### Which of the films with (100) faces has the wanted electron affinity

Sought is a crystal among 9 films with (100) faces whose electron affinity lies within 0.100 eV of 3.648 eV. Calculations use PBEsol in CP2K, one candidate after another. The crystal structures were relaxed beforehand with another method, PBE.

Known band gaps of the candidates, from earlier calculations, are listed below.

```
candidate,crystal structure,film,band gap (eV)
MgNiF4(100),Cmmm,9.9 Å,0.340
HfTiO4(100),C2/m,10.3 Å,2.309
MgSiO3(100),C2/m,6.3 Å,4.731
GaAlN2(100),Pca2_1,13.7 Å,2.103
Mg2ClF3(100),–,"9 Å, Cl at the surface",3.174
TeSe(100),C2,11.0 Å,0.628
Al3Ga2As3P2(100),Imm2,6.0 Å,0.296
Sr2TiSnO6(100),I4/m,5.7 Å,2.944
ZrO2(100),P4_2/nmc,9.1 Å,2.928
```

For films with (100) faces, earlier results suggest that a larger band gap mostly comes with a smaller electron affinity. The candidates are picked with this in mind.

1. First comes Al3Ga2As3P2(100). Its electron affinity is 5.137 eV.
2. Since the value is too high, the search moves to a larger band gap. The choice is GaAlN2(100) (2.103 eV), which gives 3.682 eV.

That matches the target of 3.648 eV, and the search stops after two runs.